In this section I look among 10 crystals that contain cadmium for one whose band gap is 2.3 eV, to within 0.1 eV. Each candidate was calculated in turn with PBEsol, using VASP.

For each candidate I already have the mean nearest-neighbour distance from previous calculations, which the following table lists.

```
candidate            mean nearest-neighbour distance (Å)
Mg3CdCu4O8 (Pm)                                     1.95
MgCd4O5 (I-4)                                       2.08
CdHg2SnTe4 (Pmmm)                                   3.02
Cd5HgTe6 (P-3m1)                                    3.00
ZnCd2HgSe2S2 (Aem2)                                 2.47
CsCdN3O6 (R3)                                       1.53
MgCdSn2P4 (I-4)                                     2.52
GaInCdO4 (R3m)                                      2.04
AlCdAuSe4 (R3m)                                     2.52
In2CdSnSb4 (Cm)                                     2.80
```

To choose among the candidates, I rely on a trend seen in earlier results for crystals that contain cadmium: where the mean nearest-neighbour distance is larger, the band gap is mostly smaller.

1. A first calculation, for ZnCd2HgSe2S2, gives 0.4 eV.
2. As the value is too low, I went on to CsCdN3O6, whose mean nearest-neighbour distance of 1.53 Å is smaller. The calculation gives 2.3 eV.

I stop here, since this crystal meets the target of 2.3 eV.